Which of 12 crystals of space group R3c has a formation energy of -3.613 eV/atom, within 0.100 eV/atom? We calculate the formation energy with LDA in CP2K, one candidate at a time. The mean atomic mass of each candidate is already known and is listed below.

| candidate | mean atomic mass (u) |
|---|---|
| ZrZnO3 | 40.9 |
| Zr3CN | 59.9 |
| NaBiO3 | 56.0 |
| AlGaS3 | 38.6 |
| YTiO3 | 37.0 |
| TiFeO3 | 30.3 |
| AlBiO3 | 56.8 |
| TiGaO3 | 33.1 |
| ScAlO3 | 24.0 |
| GaInO3 | 46.5 |
| AlFeO3 | 26.2 |
| AlInS3 | 47.6 |

Earlier results for crystals of space group R3c show that those with a higher mean atomic mass mostly have a higher formation energy, and we use this to guide the choice.

The search begins with AlInS3, for which the formation energy is -0.956 eV/atom. The result is too high. Going to a lower mean atomic mass leads us to ScAlO3 (mean atomic mass 24.0 u), with a result of -3.629 eV/atom. This crystal therefore meets the target of -3.613 eV/atom, and the search is complete.